Which of 9 crystals that contain indium has a transverse speed of sound of 2.548 km/s, to within 0.080 km/s? To answer this, the transverse speed of sound is calculated candidate by candidate with MACE-MPA-0, using MACE 0.3.16.

The following table lists the mean nearest-neighbour distance of each candidate, as known from earlier calculations.

| candidate | mean nearest-neighbour distance (Å) |
|---|---|
| InCoCu (P3m1) | 2.5733 |
| MgInPO5 (P2_1/c) | 1.7168 |
| Y2AlInN4 (P-4m2) | 2.1357 |
| Sc3InO6 (R3) | 2.0877 |
| ScAl3In2N6 (P3m1) | 1.9820 |
| Al3InCd2O8 (R-3m) | 2.0020 |
| Al2Ga5InAs8 (Cm) | 2.4882 |
| Mn2ZnIn8Cu (P422) | 2.8052 |
| In3BiAsP (Pm) | 2.6810 |

In earlier results for crystals that contain indium, those with a larger mean nearest-neighbour distance have mostly shown a lower transverse speed of sound, and the selection of candidates relies on this. The search starts with ScAl3In2N6, whose transverse speed of sound is calculated to be 3.639 km/s. Since the result lies above the target, we turn to a crystal with a larger mean nearest-neighbour distance, namely Al2Ga5InAs8 at 2.4882 Å. It gives 2.531 km/s. This crystal thus meets the target within the tolerance, which concludes the search after two runs.